Target: a volume per atom of 15.32 Å³ for PdPtSiGe (Pm), within 0.01 Å³. Setting varied: strain along [100] under uniaxial stress. Each run is calculated with PBEsol in VASP 6.6.1. Runs are available only at the following settings: -3, -2, -1 and 0 %.

The first run, at 0 %, gives 15.37 Å³. The current value is too high. Since stretching a crystal usually gives it more volume, the next run uses -2 %, which gives 15.28 Å³. The linear estimate from the last two runs is about -1.1 %. The run at -1 %, the closest available setting, gives 15.32 Å³. With this result inside the tolerance, the workflow finishes after three runs.